Goal: find the biaxial strain in the (001) plane at which the density of AlCl3 (C2/m) reaches 2.563 g/cm³, within 0.010 g/cm³. We run PET-MAD-S 1.6+D3(BJ) calculations in UPET. The setup allows runs at -2.4, -1.2, 0, +1.2 and +2.4 % and at no other settings.

The run at 0 % gives 2.507 g/cm³.

So far the value is too low, and stretching a crystal usually lowers its density. This points to -1.2 % as the next setting. It gives 2.560 g/cm³. The result falls within the tolerance, and the search ends.